We searched 15 films that contain vanadium for one with a density of states near the Fermi level of 0.867 states/eV per atom, to within 0.040 states/eV per atom. Candidates were calculated one after the other with PBEsol in CP2K. From earlier calculations, the mean nearest-neighbour distance of each candidate is known. We list these values here.

| candidate | crystal structure | film | mean nearest-neighbour distance (Å) |
|---|---|---|---|
| VRuO4(010) | Cmmm | 6.6 Å | 1.836 |
| TaVRu2(110) | P4/mmm | 10.3 Å | 2.562 |
| V2WB3(001) | – | 9 Å, W at the surface | 1.994 |
| VP(10-10) | NiAs type | 10.7 Å | 2.337 |
| Ta2VN3(11-20) | – | 9 Å, V at the surface | 2.100 |
| V2NiB3(001) | – | 9 Å, Ni at the surface | 1.940 |
| VSn2(010) | Fddd | 4.7 Å | 2.576 |
| TaNbV3(110) | – | 8 Å, Nb at the surface | 2.503 |
| VB(001) | – | 9 Å, V at the surface | 1.967 |
| V3W2(110) | – | 11 Å, W at the surface | 2.562 |
| NbVCO(11-20) | R3m | 7.6 Å | 1.995 |
| TaV2B3(001) | – | 9 Å, Ta at the surface | 1.998 |
| V3Mn2(110) | – | 11 Å, Mn at the surface | 2.341 |
| TiTaV3(110) | – | 8 Å, Ti at the surface | 2.489 |
| TaV4(110) | – | 8 Å, V at the surface | 2.394 |

Among films that contain vanadium, a larger mean nearest-neighbour distance mostly goes with a higher density of states near the Fermi level, according to earlier results. This guides which candidate to try next.

1. The search begins with Ta2VN3(11-20). Its density of states near the Fermi level is 0.313 states/eV per atom.
2. The value lies below the target. A crystal with a larger mean nearest-neighbour distance is therefore next: TaNbV3(110), whose mean nearest-neighbour distance is 2.503 Å. It gives 1.300 states/eV per atom.
3. A linear estimate from the last two results places the target near a mean nearest-neighbour distance of 2.326 Å. The closest remaining candidate is VP(10-10), at 2.337 Å, which gives 0.869 states/eV per atom.

That matches the target of 0.867 states/eV per atom, so this is the crystal sought, found after three runs.